The search covers 14 crystals that contain fluorine. The goal is a volume per atom of 13.4 Å³, within 0.4 Å³. Each candidate is calculated in turn with rev-vdW-DF2 in Quantum ESPRESSO.

For all candidates the mean atomic mass is known in advance.

```
candidate          mean atomic mass (u)
SnPbPF (Amm2)                      94.0
GeF2 (Pnma)                        36.9
NbInF8 (Amm2)                      36.0
MgCu2F12 (P-4m2)                   25.3
Sb2I2F11 (C2)                      47.1
PbBrF (P4/nmm)                    102.0
As2I2F11 (C2)                      40.8
SnPbF4 (C222_1)                    67.0
Cu2OF2 (C2/m)                      36.2
PbF4 (I4/mmm)                      56.6
GePbI2F2 (R-3m)                    95.3
BeCdH2F2 (Cmmm)                    26.9
HfAg2MoF12 (Cmmm)                  44.9
GeF2 (rutile)                      36.9
```

Among crystals that contain fluorine, those with a higher mean atomic mass mostly have a larger volume per atom. Earlier results show this. The search uses it.

The first candidate is As2I2F11. Its volume per atom comes out at 16.8 Å³. The result is above the target, so a crystal with a lower mean atomic mass comes next. This is MgCu2F12, with 25.3 u. Its result is 13.3 Å³. This crystal matches the target. The search ends after two runs.